Finding the pressure that gives AlB7N8 (Fmm2) a set density

The question is which pressure brings the density of AlB7N8 (Fmm2) to 2.47 g/cm³, within 0.01 g/cm³. Each run uses PBE+D3(BJ) in VASP. Available settings for runs: 0, 0.5, 1 and 2 GPa, and none in between.

At 0 GPa, the result is 2.36 g/cm³. So far the result is too low, and pressure raises the density. The search therefore moves to 0.5 GPa: 2.40 g/cm³. A linear estimate from the last two runs puts the target near 1.38 GPa. The closest setting, 1 GPa, yields 2.43 g/cm³. On a straight line through the last two points, the target lies at about 1.67 GPa. A run at the nearest setting, 2 GPa, gives 2.49 g/cm³. The search ends without a match. The target of 2.47 g/cm³ falls between the results for 1 GPa and 2 GPa, both outside tolerance. 2 GPa comes closest with 2.49 g/cm³, and linear interpolation puts the target at about 1.67 GPa.